Which biaxial strain in the (0001) plane gives KPd2O3 (R-3m) a mean nearest-neighbour distance of 2.154 Å, to within 0.001 Å? Runs with PET-OMat-S in UPET settle the question. Only the settings -1, -0.5, 0, +0.5 and +1 % are available for runs.

The search begins at 0 %, which gives 2.158 Å. So far the result is too high. We know that stretching a crystal usually moves its atoms apart. This tells us which side to search, and the next run uses -0.5 %, which gives 2.156 Å. A straight line through the last two runs reaches the target at about -1.00 %. The nearest available setting is -1 %, which gives 2.154 Å. The value is within the tolerance, and the search ends after three runs.